**Control of the band gap of Mg4TiSnO8 (F-43m) by shear strain between [110] and [001]**

At which shear strain between [110] and [001] does the band gap of Mg4TiSnO8 (F-43m) reach 2.852 eV, within 0.009 eV? We answer this with PBEsol calculations in VASP. The accessible settings are restricted to 0, +1.5, +3 and +4.5 %.

The first run, at 0 %, gives 2.958 eV.
An end setting was tried first, and its result exceeded the target. Settings on one side are left, so +3 % is run next, yielding 2.849 eV.
With this result within tolerance, the search for 2.852 eV ends.
Interpolation between the runs places exactly 2.852 eV at about +2.92 %.